**A wanted band gap among films that contain indium**

Task: among 11 films that contain indium, find one with a band gap of 1.04 eV, within 0.07 eV. I compute one candidate at a time, using r2SCAN in the unnamed code. From previous calculations, the candidates have the following mean nearest-neighbour distances:

| candidate | crystal structure | film | mean nearest-neighbour distance (Å) |
|---|---|---|---|
| GaIn2P3(11-20) | P3m1 | 8.1 Å | 2.432 |
| ScIn2Cu3O6(010) | C2/m | 9.8 Å | 1.891 |
| AlGa4InN6(010) | Cm | 4.9 Å | 1.874 |
| YSc3InN5(110) | I4mm | 9.2 Å | 2.217 |
| ZnAlInO4(11-20) | R3m | 4.9 Å | 1.885 |
| AlGaIn4As6(010) | Cm | 12.6 Å | 2.523 |
| InCuAuSn(10-10) | – | 7 Å, In at the surface | 2.634 |
| InCdSbS(11-20) | R3m | 11.0 Å | 2.594 |
| In5P3N2(11-20) | R3m | 5.8 Å | 2.278 |
| InAgS2(010) | Pna2_1 | 8.2 Å | 2.445 |
| Hf2In5(100) | P4/mbm | 5.1 Å | 3.036 |

Previous results for films that contain indium link mean nearest-neighbour distance and band gap. Those with a larger mean nearest-neighbour distance mostly have a smaller band gap, and I choose on that basis.

1. Starting with ZnAlInO4(11-20): 1.77 eV.
2. That is above the target. Next is In5P3N2(11-20), with a larger mean nearest-neighbour distance of 2.278 Å. Result: 0.70 eV.
3. Linear estimate: the target lies near a mean nearest-neighbour distance of 2.153 Å. The closest remaining candidate is YSc3InN5(110) (2.217 Å), which gives 1.09 eV.

The search ends with YSc3InN5(110): 1.09 eV.